Among 12 crystals that contain lead, I searched for one with a mean nearest-neighbour distance within 0.0400 Å of 2.7081 Å, calculating the candidates one at a time with r2SCAN+rVV10 in VASP 6.6.1.

For all candidates, the mean atomic mass was known beforehand. It is listed here.

\begin{tabular}{lr}
\hline
candidate & mean atomic mass (u) \\
\hline
SnPbCl4 (R-3m) & 77.95 \\
CsPbI3 (cubic perovskite) & 144.16 \\
PbBr2 (CdI2 type) & 122.34 \\
Zr3Ge2Pb3C4 (P3m1) & 90.71 \\
BePbS2 (P3m1) & 70.08 \\
PbSe (zinc blende) & 143.09 \\
PbZrO3 (R3m) & 69.28 \\
TaPb2BiO6 (Pmm2) & 90.03 \\
PbS (Cmcm) & 119.63 \\
Pb8Se7S (Pmmm) & 140.15 \\
PbSnS2 (P3m1) & 97.51 \\
GePb2C2 (R3m) & 102.21 \\
\hline
\end{tabular}

I relied on a trend seen in earlier results for crystals that contain lead: where the mean atomic mass is higher, the mean nearest-neighbour distance is mostly larger as well. I started with TaPb2BiO6, which gives 2.0839 Å. That is too low, so I turned next to a crystal with a higher mean atomic mass: PbBr2, whose mean atomic mass is 122.34 u. It gives 3.0445 Å. The linear estimate from the last two results is a mean atomic mass of about 111.03 u. Among the remaining crystals, PbS with 119.63 u is nearest, and its result is 2.6846 Å. I therefore take this crystal as the answer to the search, after three runs in total.